We seek the pressure at which SiGe (P-6m2) has a lattice parameter a of 3.890 Å (tolerance 0.002 Å). The lattice parameter a is calculated with SevenNet-0, using SevenNet 0.13.0. The available settings are 0, 0.5, 1, 1.5 and 2 GPa. Runs cannot be performed anywhere else.

A first calculation at 0 GPa yields 3.919 Å. So far the result is too high, and pressure usually shortens the lattice parameters. This points to 0.5 GPa, where we obtain 3.909 Å. A straight line through the two latest results meets the target near 1.45 GPa, so the next run is at 1.5 GPa: 3.891 Å. That is close enough to the target, so we stop here.

The runs described above are collected in the following table, in the order they were performed.

| pressure (GPa) | a (Å) |
|---|---|
| 0 | 3.919 |
| 0.5 | 3.909 |
| 1.5 | 3.891 |